This section locates the pressure at which the calculated lattice parameter c of Na2LiAg2F5 (Imm2) equals 16.940 Å, within 0.030 Å. All runs use PET-OMat-S in UPET 0.3.1. Runs can be carried out only at 0, 3, 6, 9 and 12 GPa, with no intermediate settings.

We start at 0 GPa and obtain 17.310 Å. The value obtained so far is too high. It is known that pressure usually shortens the lattice parameters, so the search moves to 3 GPa and obtains 17.086 Å.

The last two results, joined by a straight line, meet the target at roughly 5.0 GPa. At 6 GPa, the nearest setting, the calculation yields 16.933 Å. This value falls inside the tolerance, which concludes the search.